For WS2 (R3m), the share of S replaced by Se giving a maximum zone-centre vibration frequency of 420.2 cm⁻¹ within 2.0 cm⁻¹ is located with PBE+D3(BJ) calculations in GPAW 26.7.0. Computations were restricted to 0, 25, 50, 75 and 100 %.

The calculation at 75 % comes first and gives 392.2 cm⁻¹. Too low, but with one run the direction is unknown. A second run at 100 % gives 303.4 cm⁻¹. Wrong direction, so we turn to 50 %, on the other side, which gives 413.3 cm⁻¹. The step was in the right direction but too short. Going further, to 0 %, gives 432.8 cm⁻¹. A straight line through the last two runs reaches the target at about 32 %. The nearest available setting, 25 %, gives 424.9 cm⁻¹. The target of 420.2 cm⁻¹ falls between the results for 25 % and 50 %, two adjacent settings, and no available setting reaches it within tolerance. The closest run is 25 %, giving 424.9 cm⁻¹. Straight-line interpolation puts the target at roughly 35 %.